GeSnBi4Te8 (single layer): adjusting biaxial strain in its plane to reach a set mean nearest-neighbour distance

At what biaxial strain in its plane does GeSnBi4Te8 (single layer) have a mean nearest-neighbour distance of 3.082 Å, within 0.001 Å? SevenNet-l3i5 runs in SevenNet 0.13.0 are used to find out. Runs are possible only at 0, +1.2, +2.4 and +3.6 %.

Run one: 0 %, giving 3.074 Å.
Current value: too low. It is known that stretching a crystal usually moves its atoms apart. Accordingly, +2.4 % comes next and gives 3.090 Å.
From the last two runs, a linear estimate gives roughly +1.2 %. +1.2 % is the nearest setting on offer, and it yields 3.082 Å.
Close enough to 3.082 Å. The search stops after three runs.